### A search among films with (11-20) faces for a given ionisation energy

The search looks among 12 films with (11-20) faces for one with an ionisation energy of 6.7 eV ± 0.1 eV. Candidates are calculated one by one with LDA in GPAW. Crystal structures were taken from earlier PBEsol relaxations.

Values of band gap from earlier calculations are available for all candidates and are shown in the following table.

```
candidate        crystal structure                   film  band gap (eV)
MgZnSe2(11-20)                P3m1                  8.2 Å          2.308
GaBSb2(11-20)                  R3m                  8.0 Å          0.360
TlBiTeSe(11-20)                R3m                  4.4 Å          1.161
AlGaAsP(11-20)                   –  8 Å, P at the surface          1.098
GeSnTe2(11-20)                C2/m                  8.6 Å          0.442
B2CS(11-20)                    R3m                  8.7 Å          0.568
MgCdS2(11-20)                 P3m1                  8.2 Å          2.388
Ga2SbAs(11-20)                 R3m                  8.3 Å          0.711
TaAgO3(11-20)                 R-3c                  8.2 Å          1.635
AlGaSbP(11-20)                P3m1                  6.1 Å          0.351
AlGaAsN(11-20)                P3m1                  7.1 Å          0.477
Mg2BrCl3(11-20)              P-6m2                  4.3 Å          3.296
```

Within films with (11-20) faces, earlier results link a larger band gap to a higher ionisation energy in most cases. Candidates are chosen with this in mind.

We start with B2CS(11-20): 4.8 eV. To bring the value up, MgZnSe2(11-20) is chosen for its larger band gap of 2.308 eV. It yields 6.3 eV. Too low. Next is MgCdS2(11-20), whose band gap is larger at 2.388 eV. Result: 6.7 eV. This crystal meets the target of 6.7 eV, and the search stops here.